The task is to find the biaxial strain in the (001) plane at which Si3Ge2SnN8 (C2) has a volume per atom of 10.901 Å³, within 0.020 Å³. The calculations are carried out with PET-OMat-S in UPET. Calculations are possible at -2.4, -1.6, -0.8 and 0 %, but not at any setting in between.

At −0.8 %, the first calculation gives 11.155 Å³.

The value so far is too high. Since stretching a crystal usually gives it more volume, the next setting should be −2.4 %, which gives 10.901 Å³. This result is close enough to the target, so no further runs are needed.